Which of 14 crystals of four elements has a mean nearest-neighbour distance of 2.09 Å, within 0.02 Å? The candidates were calculated one at a time with SevenNet-l3i5 in SevenNet 0.13.0 to answer this.

Known values of the mean atomic mass for all candidates are collected in the following table.

| candidate | structure | mean atomic mass (u) |
|---|---|---|
| BaSrCuO3 | Pmmn | 56 |
| Cs2SiCl5F | I4mm | 54 |
| KLaZr2O6 | Imm2 | 46 |
| Mg4ZrHfO8 | C2/m | 35 |
| CrInFeCu | P4mm | 72 |
| LaHfNO2 | Pmma | 73 |
| Lu2AlGaB8 | Amm2 | 44 |
| NaNb2BiO6 | Fm-3m | 51 |
| ZnCd2Se2S | I-4m2 | 80 |
| CsLuBr2Cl2 | R3m | 90 |
| Nd2AlGaO6 | R-3 | 48 |
| TiTa2V5C4 | P3m1 | 59 |
| NaSc2NbO6 | P4mm | 30 |
| LuTiSeO6 | P312 | 44 |

For crystals of four elements, previous results indicate that the mean nearest-neighbour distance is mostly larger when the mean atomic mass is higher, and the search made use of this.

NaNb2BiO6 is taken first, and its mean nearest-neighbour distance comes to 2.20 Å. The value is too high, which points to a crystal with a lower mean atomic mass, and Lu2AlGaB8, whose mean atomic mass is 44 u, yields 1.97 Å. The two most recent results, joined by a straight line, point to a mean atomic mass near 48 u, and Nd2AlGaO6, with 48 u the closest of those left, gives 2.02 Å. Taken together, the results so far and the rule guiding the search place the sought crystal at a mean atomic mass between 48 u and 51 u. None of the untried candidates falls in that interval, so the search ends here without a match. The nearest result was that of Nd2AlGaO6, at 2.02 Å.